To identify the thickness of a film with (010) faces giving a band gap of 1.582 eV (tolerance 0.020 eV) for MgZn2O3 (Imm2), we performed PBEsol calculations in VASP at several settings. Runs are available at 4.8, 9.7, 14.5 and 19.4 Å and at no other settings.

A calculation at 4.8 Å gives a value of 1.887 eV. Since the first run was made at an extreme setting and the value obtained was too high, the remaining settings all lie on one side. Of these, 14.5 Å is the next, and it gives 1.569 eV. This lies within the tolerance, and the search ends here.